## Searching among crystals that contain chlorine for a given density

The task is to find, among 9 crystals that contain chlorine, a crystal whose density is 3.95 g/cm³ within 0.04 g/cm³. Each candidate is calculated in turn with PET-OMAD-S+D3(BJ), using UPET 0.3.1. We start from the following table, which gives the known mean atomic mass of each candidate.

```
candidate	structure	mean atomic mass (u)
LaCl3	P6_3/m	61.31
Zn2BrCl3	P-6m2	52.84
Cu4Br3Cl	P-43m	66.17
Cs2AgSbCl6	Fm-3m	70.81
MgCl2	R-3m	31.74
CsCdCl3	cubic perovskite	70.33
MgCd2Cl6	P-31m	51.31
NbCl3O	P4_2/mnm	43.05
Zn2PCl	P3m1	49.30
```

Earlier results for crystals that contain chlorine show that those with a higher mean atomic mass mostly have a higher density. We use this to guide the choice. We begin with CsCdCl3, and its density is found to be 4.28 g/cm³. That is too high, so we turn to a crystal with a lower mean atomic mass: Cu4Br3Cl, whose mean atomic mass is 66.17 u. It gives 5.44 g/cm³. Contrary to the rule of thumb, Cu4Br3Cl takes us further from the target. Clearly the mean atomic mass does not settle the matter alone, and we continue. To bring the value down, we move to Zn2PCl, whose mean atomic mass of 49.30 u is lower. Its result is 3.93 g/cm³. This crystal is therefore the one we wanted, found after three runs.